The question here is which of 13 crystals that contain antimony has a Debye temperature of 424 K, within 7 K. We calculate the Debye temperature for one candidate at a time, using PET-OMat-S in UPET. Earlier calculations provide the volume per atom of every candidate, as summarized in the following table.

```
candidate	structure	volume per atom (Å³)
Al5Sb3As2	I-4m2	27.4
Al4SbAs3	Pm-3m	20.1
Al2SbAs	C222	26.7
GaInB6Sb8	Amm2	21.4
GaSbO4	C2/m	12.9
Al2Ga3Sb2As2P	Cm	25.5
Al3SbAsP	Imm2	24.6
GaIn2SbAs2	I-4m2	29.8
AlGa4InSb6	Cm	31.1
Al3BSbP3	P3m1	20.3
Ga3In3SbAs2P3	Pm	26.1
AlB2Sb2P	I-4m2	19.1
Li6Sb2SeS5	P1	21.2
```

In crystals that contain antimony, as earlier results show, the Debye temperature mostly decreases as the volume per atom becomes larger. This served as our guide in the search.

The first candidate is GaIn2SbAs2, and its Debye temperature comes out as 224 K.

The last result falls short, so we go to GaSbO4, where the volume per atom is smaller (12.9 Å³). The calculation gives 429 K.

GaSbO4 gives 429 K and meets the target after two runs.